**Tuning the maximum zone-centre phonon frequency without LO shift of Ga2BiAs (P-4m2) through the biaxial strain in the (110) plane**

At which biaxial strain in the (110) plane does the maximum zone-centre phonon frequency without LO shift of Ga2BiAs (P-4m2) reach 201.6 cm⁻¹, to within 1.0 cm⁻¹? Calculations with PBE in VASP answer the question. The available runs cover -2.25, -1.5, -0.75 and 0 % and nothing in between.

Starting from 0 %, the calculation gives 197.3 cm⁻¹.

With the first run at an extreme setting already falling short, the search can move in one direction only. It continues with -1.5 % and obtains 210.7 cm⁻¹.

A straight line through the last two runs reaches the target at about -0.48 %. The nearest available setting is -0.75 %, which gives 201.6 cm⁻¹.

This lies close enough to the target to end the search.